Sought is the share of N replaced by C at which ZrHfN2 (P-6m2) has a volume per atom of 12.202 Å³ (within 0.040 Å³). Calculations with PBEsol in VASP are used for this. Only the settings 0, 16.7, 66.7, 83.3 and 100 % can be used for the runs.

The first run is made at 83.3 %, and 12.316 Å³ is obtained. The result is too high, and the direction cannot be told from a single run. At 66.7 %, 12.178 Å³ is then found. The target of 12.202 Å³ is reached within the tolerance. No further settings were tried.